Which strain along a shortest lattice vector under uniaxial stress puts the mean nearest-neighbour distance of CoCl2 (single layer) at 2.435 Å, within 0.002 Å? Calculations with PBE in GPAW 26.7.0 settle it. Runs are only available at 0, +1, +2 and +4 %.

I started at 0 % and got 2.442 Å. The value from the first run, at the edge of the available settings, is too high. That leaves one direction only, and +1 % gives 2.434 Å. That is close enough, so the search stops after two runs.